Search among 9 crystals of space group Cmcm for a maximum zone-centre phonon frequency without LO shift of 185.4 cm⁻¹, tolerance 10.0 cm⁻¹. Each candidate run separately with PET-OMAD-S in UPET 0.3.1. Volume per atom of the candidates, from earlier calculations:

\begin{tabular}{lr}
\hline
candidate & volume per atom (Å³) \\
\hline
ZrPt & 18.675 \\
Zn2PdPt & 13.819 \\
HfNi & 15.752 \\
CaSn & 29.296 \\
NbSi2 & 14.634 \\
HfAl & 18.544 \\
K2AuP & 27.209 \\
MoSi2 & 13.400 \\
Mg3VN3 & 11.754 \\
\hline
\end{tabular}

Among crystals of space group Cmcm, earlier results link a larger volume per atom to a lower maximum zone-centre phonon frequency without LO shift in most cases. The choice follows this.

Started with MoSi2. Got 370.1 cm⁻¹.

Too high. Next comes ZrPt, whose volume per atom is larger at 18.675 Å³. Its result is 188.9 cm⁻¹.

So this crystal meets the target of 185.4 cm⁻¹. Search finished after two runs.